### Matching the mean nearest-neighbour distance of NiB (Cmcm) to a target value through the strain along [001] under uniaxial stress

For NiB (Cmcm), the strain along [001] under uniaxial stress giving a mean nearest-neighbour distance of 1.927 Å (within 0.001 Å) is determined by a series of PET-MAD-S 1.6 runs in UPET 0.3.1. No settings other than -1.5, -0.75, 0, +0.75 and +1.5 % were considered in the runs.

The first calculation, at 0 %, results in 1.935 Å. So far the value is too high. -0.75 % is tried next, since stretching a crystal usually moves its atoms apart. It gives 1.931 Å. Linear estimation from the last two results gives about -1.50 %. At -1.5 %, the nearest setting available, 1.928 Å is obtained. With this, the tolerance is satisfied. In total, three runs were made.